The task is to pick, from 11 crystals of space group P3m1, the one whose maximum zone-centre phonon frequency without LO shift is 310.4 cm⁻¹ within 20.0 cm⁻¹. We work through the candidates one by one, using PBEsol in the unnamed plane-wave code.

Here is the bulk modulus for each candidate, as found in earlier calculations.

```
candidate   bulk modulus (GPa)
AlB2AsP2                   108
Cd5HgSe3S3                  56
HfCdN2                     180
TaWCN                      378
Al3NiIrRu                  212
InSbAsN                     72
In6PN5                     116
HfAl2W3C2                  202
In6SbP5                     61
Al5GaAs3N3                 103
VGaC2                      136
```

Among crystals of space group P3m1, earlier results show that the maximum zone-centre phonon frequency without LO shift is mostly higher when the bulk modulus is higher. This guides our choice of candidate.

To begin, we take HfCdN2, which gives 654.2 cm⁻¹.

Too high. The next candidate should have a lower bulk modulus, so we take Cd5HgSe3S3, at 56 GPa, and get 286.1 cm⁻¹.

From a linear estimate through the last two points, the target lay near a bulk modulus of 64 GPa. The nearest candidate left was In6SbP5, with 61 GPa. Its result was 323.0 cm⁻¹.

This is within the tolerance of the target, so this crystal is the one we were looking for.